**Crystals of three elements screened for a given minimum direct gap**

This search went through 9 crystals of three elements to find one with a minimum direct gap of 2.79 eV, within 0.10 eV, with the minimum direct gap obtained for each candidate in turn from RPBE calculations in GPAW. Structural relaxation had been carried out earlier with PBE, and the relaxed structures were used as given. For all candidates, the mean atomic mass was available in advance, as listed in the following table.

| candidate | structure | mean atomic mass (u) |
|---|---|---|
| TaNbSe5 | Pmn2_1 | 95.5 |
| AlB5N6 | P31m | 13.8 |
| CsCd4As3 | P4/mmm | 100.9 |
| Si3SnO8 | P3 | 27.6 |
| Zn3CdO4 | Cm | 46.6 |
| Ti3CO8 | P3m1 | 23.6 |
| Ge2Bi2Te5 | Cm | 133.5 |
| MgSn5O6 | Cm | 59.5 |
| Al4GaAs5 | I-4 | 55.2 |

We used a trend seen in earlier results for crystals of three elements: a higher mean atomic mass mostly went with a smaller minimum direct gap. TaNbSe5 was taken first, and its minimum direct gap came out at 0.69 eV. The result was below the target, and we moved to a lower mean atomic mass with Zn3CdO4 (46.6 u), which gave 0.42 eV. With Zn3CdO4, the result moved away from the target although the rule of thumb suggested otherwise, so the mean atomic mass was not the only factor at work. The search continued. Since the value was too low, the next candidate had a lower mean atomic mass. This was Ti3CO8, with a mean atomic mass of 23.6 u, and it gave 2.73 eV. That result matched 2.79 eV within the tolerance, so the search stopped after three runs.